What strain along [001] under uniaxial stress puts the transverse strain of WP2 (C2/m) at -0.3 %? Within 0.1 % is good enough. We try settings one by one with PBE in VASP. Runs are possible at -2.4, -1.2, +1.2 and +2.4 %. That's the full list.

First run: -2.4 %. Result: 0.8 %. Our value is too high. Because a crystal that is stretched in one direction usually shrinks across it, the next step is +1.2 %. It gives -0.3 %. That is close enough to -0.3 %. The search is done after two runs.